The question addressed here is at which pressure the density of BaSrTa2O6 (Amm2) reaches 8.528 g/cm³, within 0.040 g/cm³, and it is answered by PBE calculations in the unnamed code. Calculations are available only at 0, 4, 8 and 16 GPa, so the answer can be given only in terms of these settings.

At 16 GPa, the initial run produces 9.091 g/cm³.

The present value is too high. Given that pressure raises the density, the appropriate step is towards 8 GPa, and the run at that setting returned 8.723 g/cm³.

A linear estimate based on the last two runs puts the target near 3.8 GPa. Since the closest setting available is 4 GPa, the run is made there, with a result of 8.519 g/cm³.

Since this agrees with the target of 8.528 g/cm³ within the tolerance, no further runs are needed.